### NaAlTe2 (I4/mcm): finding the right strain along [100] under uniaxial stress for a target mean nearest-neighbour distance

This search looks for the strain along [100] under uniaxial stress that brings the mean nearest-neighbour distance of NaAlTe2 (I4/mcm) to 2.817 Å (tolerance 0.001 Å). Calculations use PBEsol in GPAW 26.7.0. The available settings are limited to 0, +1.5, +3 and +4.5 %, and the answer must be sought among these.

We started at +1.5 % and got 2.831 Å. Too high so far. To see which direction helps, a second run at 0 %: 2.833 Å. Wrong way. A run at +4.5 %, on the opposite side, gives 2.817 Å. Close enough to 2.817 Å, so we're done.

For the record, every run described so far is listed below in the order it was done.

```
strain (%)  mean nearest-neighbour distance (Å)
1.5                                       2.831
0                                         2.833
4.5                                       2.817
```